The aim is to find, among 13 crystals that contain tin, one whose formation energy comes to -3.47 eV/atom, within 0.10 eV/atom. I ran MACE-MPA-0 in MACE for one candidate at a time.

For reference, this table shows the volume per atom of each candidate from earlier calculations.

| candidate | structure | volume per atom (Å³) |
|---|---|---|
| BaSrSnPbO6 | F-43m | 15.2 |
| Na2CdSnO4 | P-6m2 | 15.4 |
| Ba2SrSn3O9 | P-3m1 | 14.4 |
| Y4Hf2TiSnO14 | C2/m | 12.9 |
| Ga2Cd3SnO8 | Cm | 13.4 |
| PdSn4 | Ccce | 24.6 |
| Si3SnS8 | Pmmm | 20.0 |
| Zr2HfSnS8 | I-4 | 21.0 |
| HfSnO3 | P4mm | 14.7 |
| NiAu2PdSn4 | P-3m1 | 21.3 |
| Mn2CoSn | F-43m | 13.8 |
| Si2Sn | P3m1 | 25.1 |
| Si5Sn2C | Cmm2 | 20.7 |

I chose candidates using a trend from earlier results for crystals that contain tin. Within this group, a larger volume per atom is mostly accompanied by a higher formation energy.

1. I started with Na2CdSnO4, whose formation energy came out as -1.48 eV/atom.
2. The value lies above the target, so I went on to Y4Hf2TiSnO14, whose volume per atom is smaller (12.9 Å³). It gave -3.41 eV/atom.

That matches the target of -3.47 eV/atom within the tolerance, which makes this crystal the one sought. The search took two runs.